### Target elastic constant C44 among crystals that contain oxygen

Among 11 crystals that contain oxygen, I search for an elastic constant C44 of 44 GPa within 3 GPa, using PBE in ABINIT for one candidate after another. The table gives the formation energy of each candidate, taken from earlier calculations.

| candidate | structure | formation energy (eV/atom) |
|---|---|---|
| SrSnO3 | cubic perovskite | -2.115 |
| TiGeO3 | cubic perovskite | -1.973 |
| BaSnO3 | cubic perovskite | -2.134 |
| Li6BrClO2 | P4/mmm | -1.776 |
| Mg4SiSnO8 | F-43m | -2.434 |
| BaTiO3 | cubic perovskite | -3.089 |
| MgO | rock salt | -2.676 |
| HfTiPb2O6 | Fm-3m | -2.375 |
| Sr2ZrHfO6 | P4/mmm | -3.257 |
| SnPbO3 | cubic perovskite | -1.282 |
| CaSc2CO2 | I4/mmm | -1.995 |

In earlier results for crystals that contain oxygen, the elastic constant C44 mostly falls as the formation energy rises, so a higher formation energy points to a lower elastic constant C44. I picked candidates on that basis. My first calculation is for HfTiPb2O6 and gives 62 GPa. That is too high, so I take a crystal with a higher formation energy next: CaSc2CO2, with -1.995 eV/atom. It gives 44 GPa. CaSc2CO2 gives 44 GPa and so meets the target of 44 GPa, after two runs in all.